The question was which of 13 crystals of two elements has a maximum zone-centre phonon frequency without LO shift of 413 cm⁻¹, within 10 cm⁻¹. The maximum zone-centre phonon frequency without LO shift had to be calculated with vdW-DF-cx in SIESTA for one candidate at a time. Each candidate's mean atomic mass, known in advance, is given below:

| candidate | structure | mean atomic mass (u) |
|---|---|---|
| NaAg2 | cubic Laves | 79.6 |
| NaAu2 | cubic Laves | 139.0 |
| InS | P6_3/mmc | 73.4 |
| GaSb | zinc blende | 95.7 |
| CsF | CsCl type | 76.0 |
| NaPb3 | Cu3Au type | 161.1 |
| InSb | zinc blende | 118.3 |
| FeRu | CsCl type | 78.5 |
| MoP | WC type | 63.5 |
| InTe | P6_3/mmc | 121.2 |
| CoRu | CsCl type | 80.0 |
| InS | C2/m | 73.4 |
| Si7Sn | P-4m2 | 39.4 |

In earlier results for crystals of two elements, the mean atomic masses and maximum zone-centre phonon frequencies without LO shift mostly move in opposite directions, a higher mean atomic mass going with a lower maximum zone-centre phonon frequency without LO shift. I used this when choosing among the candidates. The search began with InSb, which gave 177 cm⁻¹. As the value was too low, I moved to Si7Sn, whose mean atomic mass of 39.4 u is lower. It gave 490 cm⁻¹. A linear estimate from the last two results gives a mean atomic mass of about 58.8 u. The closest remaining candidate is MoP, with 63.5 u, which gave 411 cm⁻¹. This crystal is therefore the one sought, found after three runs.